Among 12 crystals that contain aluminium, a crystal is sought whose minimum direct gap lies within 0.20 eV of 3.22 eV. The minimum direct gap is obtained candidate by candidate from LAK calculations in VASP.

The table below records the volume per atom of the candidates, taken from earlier calculations.

| candidate | structure | volume per atom (Å³) |
|---|---|---|
| YAlN2 | P4/mmm | 12.3 |
| GaAl3N4 | Pm-3m | 8.6 |
| Al6P5N | P31m | 18.6 |
| ScAl2GaO6 | P-3m1 | 10.1 |
| AlP | wurtzite | 20.8 |
| Al2O3 | R3m | 9.1 |
| Cs2Al2SO3 | R-3m | 20.5 |
| AlHO2 | Pa-3 | 6.8 |
| GaAlN2 | P3m1 | 11.1 |
| Al2GaInSe6 | R3 | 22.7 |
| Al5AsP4 | I-4m2 | 21.3 |
| NbAlO4 | I-4m2 | 11.8 |

Earlier results for crystals that contain aluminium show that those with a larger volume per atom mostly have a smaller minimum direct gap, and this guides the choice of candidates. The search started from AlHO2, for which the calculated minimum direct gap is 6.66 eV. The last result is too high, so a crystal with a larger volume per atom was taken next: Cs2Al2SO3, with a volume per atom of 20.5 Å³. It gave 4.41 eV. The result lies above the target. Accordingly, Al2GaInSe6 was selected, whose volume per atom of 22.7 Å³ is larger. Its calculation yielded 0.95 eV. The last two results, taken on a straight line, point to a volume per atom of approximately 21.3 Å³. This is best matched among the remaining crystals by Al5AsP4, with 21.3 Å³. The result was 2.39 eV. From a linear estimate through the last two points, a volume per atom of about 20.5 Å³ is expected to meet the target. AlP, with 20.8 Å³, lies closest, and it gave 3.28 eV. The result matches the target of 3.22 eV, so this is the crystal that was looked for.